The search covers 13 crystals of three elements, looking for one with a band gap of 2.22 eV, within 0.30 eV. Each candidate is calculated separately with G0W0@HSE06 in VASP. The atomic positions and cell shapes were taken from PBEsol relaxations done beforehand.

We already have the mean atomic mass of each crystal, as listed here.

| candidate | structure | mean atomic mass (u) |
|---|---|---|
| KMnSb | P4/nmm | 71.9 |
| Mg2GeO4 | spinel | 26.5 |
| CsNa2P | Heusler | 52.5 |
| KHS | Pmc2_1 | 24.1 |
| AgBiTe2 | R3m | 143.0 |
| Ti2N2O | Cmc2_1 | 27.9 |
| Zn2GeO4 | spinel | 38.2 |
| ScNbF8 | Amm2 | 29.0 |
| HgSnS2 | P3m1 | 95.9 |
| VCu3S4 | P-43m | 46.2 |
| NbTlF8 | Amm2 | 44.9 |
| NbGaF8 | Cmmm | 31.5 |
| RbMnSb | P4/nmm | 87.4 |

Earlier results for crystals of three elements show that those with a higher mean atomic mass mostly have a smaller band gap. This guides the choice of the next candidate.

1. The first candidate is NbGaF8, with a band gap of 8.15 eV.
2. The value is above the target, so the next choice is HgSnS2, with a higher mean atomic mass of 95.9 u, and it gives 1.16 eV.
3. A straight-line estimate from the last two runs calls for a mean atomic mass of around 86.1 u. Next comes RbMnSb, the nearest remaining candidate at 87.4 u, which gives 1.59 eV.
4. A straight line through the last two results puts the target at a mean atomic mass of about 74.9 u. Of the crystals left, KMnSb comes nearest, at 71.9 u, and gives 1.80 eV.
5. A linear estimate from the last two results points to a mean atomic mass near 40.9 u. The closest remaining candidate is Zn2GeO4, with 38.2 u, and its result is 4.19 eV.
6. The last two results, taken along a straight line, suggest a mean atomic mass of about 66.0 u. Among the remaining candidates, CsNa2P with 52.5 u lies closest. Its result is 2.14 eV.

That is close enough to the target to end the search, after six runs, with this crystal.